## A target Young's modulus among crystals of space group P1 that contain nitrogen

The target is a Young's modulus of 232 GPa with a tolerance of 3 GPa, among 9 crystals of space group P1 that contain nitrogen. Calculations use PBE in the unnamed code, one candidate at a time. From earlier calculations, the candidates have the following formation energies:

| candidate | formation energy (eV/atom) |
|---|---|
| Zn4SiGe3N8 | −0.2333 |
| Y2Al2GaInN6 | −0.9608 |
| YSc2Al2InN6 | −1.2126 |
| TiSi2GeN4O2 | −1.3505 |
| Y2AlGa2InN6 | −0.8110 |
| Si9Ge3N16 | −0.7917 |
| Al3GaIn2N6 | −0.7070 |
| Zn4Si3GeN8 | −0.5188 |
| SiGe4SnN8 | −0.0248 |

The choice follows a trend from earlier results for crystals of space group P1 that contain nitrogen: where the formation energy is higher, the Young's modulus is mostly higher as well. The first calculation, for TiSi2GeN4O2, gives a Young's modulus of 147 GPa. To raise the value, the next choice has a higher formation energy: Al3GaIn2N6, with −0.7070 eV/atom, giving 232 GPa. With this result, the crystal fits the target of 232 GPa, and no further candidates are needed. The search took two runs.